The density of CaAuSb (P6_3mc) should come to 7.81 g/cm³ (tolerance 0.01 g/cm³). The biaxial strain in the (10-10) plane is varied, and each setting is calculated with r2SCAN-L in VASP. Calculations are limited to 0, +0.8, +1.6 and +2.4 %.

Starting at 0 %, the calculation gives 7.90 g/cm³.
So far the value is too high. Known from physics: stretching a crystal usually lowers its density. Next run uses +0.8 % and gives 7.82 g/cm³.
This meets the target of 7.81 g/cm³. Search ends.